We search 12 crystals of space group C2/m for one whose minimum direct gap equals 1.352 eV within 0.200 eV. Each candidate in turn gets a calculation with HSE06@PBE in GPAW. A relaxation with PBEsol precedes these calculations and supplies the structures.

The table below lists the mean atomic mass of each candidate, which is already known:

| candidate | mean atomic mass (u) |
|---|---|
| SnPb3Te2Se2 | 144.18 |
| Hf2Ge3O10 | 48.99 |
| TaAlO4 | 45.32 |
| SiSn3O8 | 42.68 |
| K2LaYTe4 | 102.05 |
| HfO2 | 70.16 |
| CaMgC2N4 | 18.05 |
| LaY5Ta2O14 | 53.15 |
| NbInO4 | 45.29 |
| AgNbO3 | 49.75 |
| YGaO3 | 41.33 |
| KHgSe | 106.22 |

Among crystals of space group C2/m, a higher mean atomic mass mostly goes with a smaller minimum direct gap, as earlier results show. The search uses this to choose its candidates.

A first calculation for LaY5Ta2O14 yields 5.418 eV.

Since the value is too high, we choose K2LaYTe4, with a higher mean atomic mass of 102.05 u. The calculation gives 2.198 eV.

The last two points, on a straight line, place the target near a mean atomic mass of 114.90 u. We choose KHgSe, whose mean atomic mass of 106.22 u comes closest, and obtain 1.433 eV.

So the search ends here, with the crystal it looks for.